We search 14 crystals of space group Imm2 for one with a minimum direct gap of 1.29 eV within 0.08 eV, calculating the minimum direct gap with PBE in VASP for one candidate at a time. All crystal structures are relaxed beforehand with PBEsol. The table collects the mean atomic mass of the candidates, which we know before starting.

```
candidate   mean atomic mass (u)
Sc2GeTe3Se                    89
LaLuAl2O6                     46
Al3In2P5                      47
AlGaInSb3                     96
Cd4HgTe5                     129
KLiGe2                        48
CsRbO2                        63
Si4GeSn                       51
Si3Ge3N8                      30
AlGa2Sb2As                    81
Ga2B3P5                       33
Al2GaAs3                      58
SiGe                          50
ScAlInN3                      38
```

Earlier results for crystals of space group Imm2 show that those with a higher mean atomic mass mostly have a smaller minimum direct gap, and this trend guides the choice among the candidates. The first candidate, KLiGe2, gives 0.90 eV. Since the result is too low, the next candidate has a lower mean atomic mass. For ScAlInN3 (38 u), we obtain 2.09 eV. The straight line through the last two results meets the target at a mean atomic mass of about 45 u, so LaLuAl2O6, with 46 u, comes next. It gives 4.48 eV. Contrary to the rule of thumb, LaLuAl2O6 lands further from the target, which shows that mean atomic mass is not all that counts. The search goes on. Since the result is too high, the next candidate has a higher mean atomic mass. For Al3In2P5 (47 u), we obtain 1.28 eV. The result identifies this crystal as the one sought.